Goal: find the biaxial strain in the (010) plane at which Ge2Sb2Te4Se (Cm) has a volume per atom of 29.2 Å³, within 0.1 Å³. We use PBEsol calculations in VASP 6.6.1. Values are available at -4.5, -3, -1.5 and 0 %. Other settings have no entries.

First run: at -3 %, 27.5 Å³. The last value was too low. It is known that stretching a crystal usually gives it more volume. The next run therefore uses 0 %, and the result is 29.2 Å³. That is within the tolerance. In total the search took two runs.